The target is a change in volume per atom of 11.01 %, with a tolerance of 0.20 %, among 12 phosphorus-doped crystals. Each candidate is calculated in turn with r2SCAN+D3(BJ)-ATM in the unnamed plane-wave code. Earlier calculations give the distance to the site's neighbours for every candidate, as listed here.

| candidate | crystal structure | defect | mean distance to neighbours (Å) |
|---|---|---|---|
| Cd3SeS2 | Cm | P-doped, cell of 36 atoms | 2.500 |
| Mg3Cd3Se5S | P3m1 | P-doped, cell of 48 atoms | 2.510 |
| GeO2 | Pbcn | P-doped, cell of 24 atoms | 2.044 |
| V2AlC | P6_3/mmc | P-doped, cell of 32 atoms | 2.166 |
| SnSe2 | CdI2 type | P-doped, cell of 27 atoms | 2.566 |
| W2SeS3 | P3m1 | P-doped, cell of 24 atoms | 2.419 |
| KMo3Se3 | P6_3/m | P-doped, cell of 28 atoms | 2.528 |
| LiTaO3 | R3c | P-doped, cell of 40 atoms | 2.416 |
| Hf5Te4 | I4/m | P-doped, cell of 27 atoms | 2.679 |
| AlAgO2 | Pna2_1 | P-doped, cell of 32 atoms | 2.310 |
| MoSeS | R3m | P-doped, −3% biaxial strain in the (0001) plane, cell of 36 atoms | 2.385 |
| NbC | rock salt | P-doped, cell of 54 atoms | 2.416 |

Earlier results for phosphorus-doped crystals show that those with a larger distance to the site's neighbours mostly have a smaller change in volume per atom. This guides the choice of candidates.

The first candidate is P-doped MoSeS, and its change in volume per atom comes out as -1.56 %. The result falls short of the target. Moving to a smaller distance to the site's neighbours, the next candidate is P-doped GeO2 (2.044 Å), which gives 10.88 %. This crystal is the one that was looked for, found after two runs.